## Searching among crystals of three elements for a chosen minimum direct gap

We want a crystal with a minimum direct gap of 2.115 eV, to within 0.100 eV, from a list of 10 crystals of three elements. The calculations, with r2SCAN in the unnamed plane-wave code, go one candidate at a time.

The table below gives the formation energy for each candidate, taken from earlier calculations.

```
candidate  structure  formation energy (eV/atom)
AlGa3Sb4        P3m1                      -0.229
W3TeO12         Pmm2                      -1.929
TiSiC2         P-4m2                      -0.193
Sc4InN5       I4/mmm                      -1.720
In3As2P       Cmc2_1                      -0.379
Ga4In3As7        R3m                      -0.396
LuGa3O6           R3                      -2.463
Nb2MoO8         Cmm2                      -2.566
Ba3In2O6      I4/mmm                      -2.414
ZnSiO3          Ibam                      -2.444
```

Among crystals of three elements, a higher formation energy has mostly gone together with a smaller minimum direct gap in earlier results, and the search makes use of this.

The calculation for AlGa3Sb4, the first candidate, gives 0.451 eV.

The result is below the target. Turning to a crystal with a lower formation energy, we pick Sc4InN5 (-1.720 eV/atom) and get 0.610 eV.

Too low, so we move to a lower formation energy. The choice is Nb2MoO8, whose formation energy is -2.566 eV/atom, and its result is 2.082 eV.

That result lies within the tolerance, which makes this crystal the one being sought. The search ends after three runs.